### A worked search: matching a target band gap among crystals of space group P6_3mc that contain oxygen

Here we search 10 crystals of space group P6_3mc that contain oxygen for one with a band gap of 5.37 eV, with a tolerance of 0.20 eV. Each step is a PBE calculation in CP2K for a single candidate. Earlier calculations give the mean nearest-neighbour distance for every candidate, as shown in the following table.

\begin{tabular}{lr}
\hline
candidate & mean nearest-neighbour distance (Å) \\
\hline
AlBiO4 & 1.7843 \\
SiGeO4 & 1.6372 \\
Sr3GaPO7 & 1.8489 \\
AlNO4 & 1.4166 \\
AlPO4 & 1.5664 \\
TiSiO4 & 1.6624 \\
VAlO4 & 1.7219 \\
GaPb3PO7 & 1.8553 \\
CaHClO & 1.7669 \\
LiCoO2 & 1.9714 \\
\hline
\end{tabular}

Earlier results for crystals of space group P6_3mc that contain oxygen show that those with a larger mean nearest-neighbour distance mostly have a smaller band gap. We can use this to guide our choice.

First up is LiCoO2, for which we obtain 1.06 eV.

We are below the target, so we go to AlPO4, whose mean nearest-neighbour distance of 1.5664 Å is smaller. This gives 5.30 eV.

This crystal matches the target closely enough, and the search is complete.